Aim: find the biaxial strain in the (001) plane at which RbNbO3 (Amm2) has an electronic permittivity of 5.355 (tolerance 0.010). Method: PBEsol, run in VASP. Possible settings for the runs: -4.5, -3, -1.5 and 0 % only.

Run 1, at 0 %, gives 5.382.

An end setting was used first and its value is too high. Only one side is left to search, and -3 % comes next, with 5.321.

A straight line through the last two runs reaches the target at about -1.3 %. Nearest available setting is -1.5 %, which gives 5.375.

No setting meets the tolerance. -3 % and -1.5 % are neighbours and the target of 5.355 lies between their results, but neither is close enough. Closest is -1.5 %, at 5.375. A straight line between the two reaches the target at about -2.1 %.